**Selecting one of the crystals of space group Pm that contain selenium by its volume per atom**

This experiment searches 12 crystals of space group Pm that contain selenium for a volume per atom of 27.6 Å³, with a tolerance of 0.3 Å³. The volume per atom of each candidate is obtained separately with PBEsol in VASP 6.6.1.

The mean atomic mass of each candidate is already known and is listed below.

| candidate | mean atomic mass (u) |
|---|---|
| Zn4TeSe2S | 72.39 |
| Hg4TeSe2S | 140.00 |
| Cd4TeSe2S | 95.91 |
| Sn2TeSeS2 | 84.69 |
| Ba4Ge2Te3Se4S | 101.81 |
| Cd2Hg2TeSe2S | 117.95 |
| Mg3CdHgSe4S | 73.39 |
| ZnCd3TeSe2S | 90.03 |
| TaNbSe5 | 95.53 |
| Mg8Cd2TeSeS8 | 44.12 |
| Mg4Cd4Te5Se3 | 88.86 |
| Mg3ZnTe2SeS | 63.07 |

Earlier results for crystals of space group Pm that contain selenium show that those with a higher mean atomic mass mostly have a larger volume per atom. This guides the choice of candidates.

The calculation of ZnCd3TeSe2S, as first candidate, yields 27.2 Å³.

The result falls short of the target. The next candidate therefore has a higher mean atomic mass: Cd4TeSe2S (95.91 u), which gives 28.7 Å³.

This is too high, so a crystal with a lower mean atomic mass is taken next: TaNbSe5, with 95.53 u. It gives 27.6 Å³.

This crystal is therefore the one sought, and no further candidates are examined.